Our goal is a band gap of 4.71 eV, within 0.09 eV, and the candidates are 14 crystals that contain hafnium. Each is calculated separately with mBJ using VASP 6.6.1. The structures used here were not relaxed with the same method but had been relaxed beforehand with PBE+D3(BJ).

Each candidate's mean atomic mass, known beforehand, appears in the table that follows.

```
candidate          mean atomic mass (u)
Hf2SiGeTe8 (Cm)                     123
HfS2 (P6_3mc)                        81
HfS2 (CdI2 type)                     81
HfSe2 (CdI2 type)                   112
Hf2TiSnS8 (Cm)                       65
Hf2SeS3 (P3m1)                       89
HfPtSe4 (P2/m)                      115
HfSiTe4 (Cmc2_1)                    119
MgHfO3 (P4mm)                        50
HfPtS4 (P2/m)                        84
HfS2 (Pa-3)                          81
HfS2 (I-42d)                         81
ZrHf3Se8 (P2/m)                     105
HfTiI8 (P2)                         124
```

In earlier results for crystals that contain hafnium, a higher mean atomic mass has mostly been accompanied by a smaller band gap. We use this trend to decide which of the candidates to examine.

Taking HfTiI8 first, we obtain 1.39 eV. Being below the target, the result points toward a lower mean atomic mass, so we calculate MgHfO3 (50 u) and find 4.67 eV. With that, the search is over, since this crystal matches the target within the tolerance after two runs.